Effective hole mass across crystals that contain tantalum: looking for a match to the target

Among 10 crystals that contain tantalum, the task is to find one with an effective hole mass of 2.0 mₑ, within 0.1 mₑ. Candidates were run with r2SCAN in VASP 6.6.1, one by one.

Below, each candidate is listed with its band gap as found in earlier calculations.

<table>
<tr><th>candidate</th><th>band gap (eV)</th></tr>
<tr><td>La2YTaO7 (Cmmm)</td><td>3.74</td></tr>
<tr><td>KTaS3 (R3m)</td><td>0.78</td></tr>
<tr><td>TaCu3SeS3 (R3m)</td><td>2.00</td></tr>
<tr><td>Ba3CaTa2O9 (P6_3/mmc)</td><td>4.17</td></tr>
<tr><td>Sc2TaNbO8 (Immm)</td><td>2.68</td></tr>
<tr><td>TaAlSn2O6 (Fm-3m)</td><td>2.24</td></tr>
<tr><td>Ta2Fe2BiSb (P-4m2)</td><td>1.06</td></tr>
<tr><td>LiTa2AgO6 (Cmmm)</td><td>1.93</td></tr>
<tr><td>TaAlO4 (P-4m2)</td><td>3.45</td></tr>
<tr><td>TaTlPt (half-Heusler)</td><td>1.13</td></tr>
</table>

For crystals that contain tantalum, previous calculations suggest a simple rule: where the band gap is larger, the effective hole mass is mostly larger. The next candidate is picked accordingly.

Starting with LiTa2AgO6, the calculated effective hole mass is 1.0 mₑ. The result lies below the target. We therefore moved to a larger band gap and tried TaAlO4 (3.45 eV), which gives 1.0 mₑ. That is too low, so a crystal with a larger band gap comes next: Ba3CaTa2O9, with a band gap of 4.17 eV. It gives 2.8 mₑ. A linear estimate from the last two results points to a band gap near 3.85 eV. The closest remaining candidate is La2YTaO7, at 3.74 eV, which yields 2.0 mₑ. This crystal is the one we were looking for, so the search stops here.